Which crystal, of 13 crystals that contain scandium, reaches a band gap of 3.2 eV, within 0.1 eV? Candidates are calculated singly with PBEsol in Quantum ESPRESSO. Each candidate's formation energy is already known from earlier calculations, as listed below.

```
candidate     structure  formation energy (eV/atom)
Sc2AlGaN4          C2/m                     -1.4028
Sc3Zn2InO8         R-3m                     -2.6302
Sc2Zn2CdO6          R3m                     -2.2880
Sc4ZnCdO8           R3m                     -2.8562
Mg3ScGaO6           R3m                     -2.7402
BaSc2Si2O8          P-3                     -3.1875
Y2Sc3In2N7          R3m                     -1.3611
LaScO3             R-3c                     -3.6064
Y2ScAl2In3N8         Pm                     -0.8914
YScHf2O7             C2                     -3.5317
YScAl2As4          R-3m                     -0.7956
Sc3In5N8          P-42m                     -0.6622
ScGaN2           Pna2_1                     -1.1694
```

Earlier results for crystals that contain scandium show that those with a higher formation energy mostly have a smaller band gap. This guides the choice of candidate.

1. First: YScHf2O7. Result: 4.5 eV.
2. Since the value is too high, Mg3ScGaO6 is tried next for its higher formation energy of -2.7402 eV/atom. It gives 2.7 eV.
3. A linear estimate from the last two results gives a formation energy of about -2.9601 eV/atom. The closest remaining candidate is Sc4ZnCdO8, with -2.8562 eV/atom. It gives 3.3 eV.

This is the crystal that was looked for, so the search ends.